Out of 12 crystals that contain tin, we wanted the one whose band gap is 1.8 eV, give or take 0.1 eV. Each candidate was calculated in turn with r2SCAN, using GPAW.

Earlier calculations give the formation energy for every candidate, listed here:

```
candidate,formation energy (eV/atom)
HfSnPb2O6 (C2/m),-2.1771
KScSn2O6 (Amm2),-2.1796
Si3Ge2SnC2 (Pm),0.2623
Cs3Sn2PbI9 (P-3m1),-1.2474
Si6GeSn3C2 (Cm),0.3933
GeSn4Pb7 (Cm),0.1349
K2GeSnCl6 (Pm),-1.5450
HfGe4SnO8 (P2/m),-1.8024
GeSn4C3 (P-4m2),0.7020
GeSn3O8 (Pmmm),-1.8171
CsRbSnI5Br (Imm2),-1.2689
MgMn6Sn6 (P6/mmm),-0.0394
```

For crystals that contain tin, earlier results suggest a trend: the formation energy and the band gap tend to move in opposite directions, so those with a higher formation energy mostly have a smaller band gap. This guides which one to pick.

For the first run I took Si3Ge2SnC2, and the result is 0.0 eV.

Since the value falls short, the next candidate is CsRbSnI5Br, whose formation energy of -1.2689 eV/atom is lower. The result is 0.5 eV.

This is less than the target, which points toward a lower formation energy. HfSnPb2O6, with -2.1771 eV/atom, gives 2.8 eV.

From a linear estimate based on the last two results, a formation energy of about -1.7822 eV/atom is needed. Among the remaining crystals HfGe4SnO8, at -1.8024 eV/atom, is nearest to that. It gives 1.9 eV.

This is close enough to the target of 1.8 eV, so the search ends here, after four runs.